# Selection of crystals that contain oxygen by band gap

The search seeks, among 17 crystals that contain oxygen, one with a band gap of 6.1 eV to within 0.2 eV, calculating each candidate in turn with PBEsol+D3 in SIESTA.

Known values of mean atomic mass for the candidates are as follows.

| candidate | structure | mean atomic mass (u) |
|---|---|---|
| CaSi2O5 | C2/c | 22 |
| Mg4Se3O | Pm-3m | 44 |
| K2CaC2O6 | R-3m | 22 |
| KSbO3 | R-3 | 42 |
| NaO | P-62m | 19 |
| MgCO3 | R-3c | 17 |
| ZnGa2O4 | spinel | 38 |
| MgZn2CdO4 | Amm2 | 41 |
| BaLi2MgAsPO8 | P3 | 29 |
| CaPb2O5 | C2/c | 67 |
| Ba4As2O | I4/mmm | 102 |
| ZnO2 | Pa-3 | 32 |
| CO2 | P3_121 | 15 |
| CdSnO3 | R3c | 56 |
| Mg2Zn3O5 | R3m | 32 |
| MgSn3O4 | I4mm | 56 |
| CdSnO3 | R-3 | 56 |

The choice is guided by earlier results for crystals that contain oxygen, in which the band gap is mostly smaller where the mean atomic mass is higher.

For CaPb2O5, the first candidate, the band gap comes out as 0.4 eV. Since the value is too low, MgCO3 follows, with its lower mean atomic mass of 17 u. The result is 4.9 eV. Too low, so the search turns to a lower mean atomic mass, choosing CO2 (15 u), which gives 6.0 eV. It is thus the crystal sought, found after three runs.